## Finding a crystal with a target band gap among crystals of space group I-42d

Among 8 crystals of space group I-42d, we look for one whose band gap comes to 2.8 eV, with a tolerance of 0.1 eV. We compute the band gap candidate by candidate, using r2SCAN in GPAW. The calculations use crystal structures that we relax beforehand with PBE. Before the search, we collect the known mean atomic mass of every candidate in a table.

| candidate | mean atomic mass (u) |
|---|---|
| AlCuTe2 | 86 |
| SiSe2 | 62 |
| AlAgSe2 | 73 |
| CuSnAs2 | 83 |
| GeSe2 | 77 |
| GaCuTe2 | 97 |
| InCuTe2 | 108 |
| SnSe2 | 92 |

For crystals of space group I-42d, earlier results link a higher mean atomic mass to a smaller band gap in most cases, and this guides the choice.

Our first calculation treats GaCuTe2 and gives a band gap of 0.5 eV.

This is below the target, so we pick a crystal with a lower mean atomic mass next: SiSe2, with a mean atomic mass of 62 u. It gives 2.8 eV.

The search stops here, after two runs, because this crystal meets the target closely enough.